### Worked exercise: setting the lattice parameter a of MoSi2 (I4/mmm) through the pressure

The exercise asked at which pressure the lattice parameter a of MoSi2 (I4/mmm) reached 3.192 Å, within 0.003 Å. Calculations with PBE in SIESTA were used to answer it. Runs could be carried out only at 0, 3, 6, 9 and 12 GPa, so the search was restricted to these settings.

At 0 GPa, the first calculation gave 3.225 Å. The result so far was too high. Since pressure usually shortens the lattice parameters, the next run used 6 GPa, which gave 3.192 Å. The value was within the tolerance of the target, which ended the search.